Among 12 films with (110) faces, we look for an electron affinity of 3.45 eV within 0.20 eV, computing each candidate with r2SCAN in the unnamed plane-wave code.

The table below lists the band gap of each candidate from earlier calculations.

```
candidate      crystal structure    film  band gap (eV)
SrGeF6(110)                Fm-3m   5.9 Å          6.437
MgSiP2(110)                I-42d   4.1 Å          1.681
Mn2As2O7(110)               C2/m  10.4 Å          1.560
MgHgTe2(110)               I-42d  13.7 Å          1.661
TiPtGe(110)         half-Heusler   4.2 Å          0.234
SrF2(110)               fluorite  10.4 Å          6.288
CdGeAs2(110)               I-42d   4.2 Å          1.158
Y2Si2O7(110)                C2/m  16.3 Å          4.869
GaInP2(110)               Pmn2_1  10.7 Å          1.586
NiWO4(110)                  P2/c  10.6 Å          1.615
LiF(110)               rock salt  12.9 Å          6.958
Cu2SiS3(110)              Cmc2_1  10.9 Å          1.414
```

Among films with (110) faces, a larger band gap has mostly gone together with a smaller electron affinity in earlier results, and the search makes use of this.

For NiWO4(110), the first candidate, we obtain an electron affinity of 6.17 eV. Too high. Next comes SrF2(110), with a larger band gap of 6.288 eV. We obtain 0.50 eV. This is too low, so we take a crystal with a smaller band gap next: MgSiP2(110), whose band gap is 1.681 eV. It gives 4.17 eV. The result lies above the target. We move to a larger band gap and choose Y2Si2O7(110) (4.869 eV), which yields 1.68 eV. We end the search after four runs with no crystal found. Applied to the values obtained, the rule that guides the search requires a band gap between 1.681 eV and 4.869 eV. All untried candidates lie outside this window. The closest value is MgSiP2(110)'s, 4.17 eV.